Which of 12 films that contain indium has a surface energy of 0.566 J/m², within 0.020 J/m²? We calculate the surface energy with PET-OMat-S in UPET, one candidate at a time. From earlier calculations, the candidates have the following values of mean nearest-neighbour distance.

| candidate | crystal structure | film | mean nearest-neighbour distance (Å) |
|---|---|---|---|
| AlGa2In2As5(010) | Cm | 6.2 Å | 2.511 |
| La3In(111) | Cu3Au type | 8.8 Å | 3.484 |
| AlInP2(11-20) | P3m1 | 6.0 Å | 2.400 |
| In2CS(11-20) | R3m | 5.8 Å | 2.259 |
| InAlSb2(110) | I-42d | 9.0 Å | 2.733 |
| InP(110) | zinc blende | 8.3 Å | 2.557 |
| Li2InNi(110) | F-43m | 10.8 Å | 2.605 |
| Al2In3Sb4As(11-20) | R3m | 6.7 Å | 2.703 |
| Li5In4(0001) | P-3m1 | 8.8 Å | 2.869 |
| In2Ni(101) | I4/mcm | 10.5 Å | 2.644 |
| Sc3InN4(110) | P4/mmm | 6.8 Å | 2.217 |
| AgInTe2(100) | P-42_1m | 14.7 Å | 2.735 |

In earlier results for films that contain indium, the mean nearest-neighbour distance and the surface energy mostly move in opposite directions, so a larger mean nearest-neighbour distance points to a lower surface energy. This guides the choice. The search starts with Al2In3Sb4As(11-20), which gives 0.385 J/m². Too low. The next choice is AlGa2In2As5(010), with a smaller mean nearest-neighbour distance of 2.511 Å, and it yields 0.547 J/m². Since this is close enough to 0.566 J/m², we have found the crystal and stop here after two runs.